### Controlling the mean nearest-neighbour distance of InAlN2 (R3m) by strain along [0001] under uniaxial stress

The question is at which strain along [0001] under uniaxial stress the mean nearest-neighbour distance of InAlN2 (R3m) reaches 1.9824 Å, within 0.0010 Å. Calculations with PBE in VASP 6.6.1 answer it. Calculations are available only at -1.6, -0.8, 0, +0.8 and +1.6 %, so the answer must be chosen from these settings.

Starting at 0 % gives 1.9870 Å. Because stretching a crystal usually moves its atoms apart, a value that is too high calls for a move to −1.6 %. That setting gives 1.9778 Å.

A linear estimate from the last two results puts the target at about −0.80 %, so the run is made at −0.8 %, the closest setting available, and gives 1.9823 Å. The result is within the tolerance, which ends the search after three runs.